## BP (zinc blende): finding the share of B replaced by Al that gives the wanted density

At which share of B replaced by Al does the density of BP (zinc blende) reach 2.36 g/cm³, within 0.03 g/cm³? I answered this with r2SCAN calculations in GPAW 26.7.0. The only settings available for runs are 0, 25, 50, 75 and 100 %.

I started at 50 %, which gives 2.60 g/cm³. The result is too high. I made a second run at 75 % to find the direction, and it gives 2.46 g/cm³. A straight line through the last two runs reaches the target at about 93 %. The nearest setting available is 100 %, which gives 2.34 g/cm³. This meets the target of 2.36 g/cm³ within the tolerance, and I stopped after three runs.